To pin down the biaxial strain in the (10-10) plane at which PtS2 (CdI2 type) had a maximum zone-centre phonon frequency without LO shift of 333 cm⁻¹, within 1 cm⁻¹, a series of optB88-vdW runs was made in CP2K. Only a fixed set of settings was available for the simulations: -3, -1.5, 0, +1.5 and +3 %.

At 0 %, the starting point, the result was 330 cm⁻¹. The first value was too low. Without knowing which way to move, we ran a second calculation at -1.5 %, which gave 333 cm⁻¹. The value was within the tolerance of the target, which ended the search after two runs.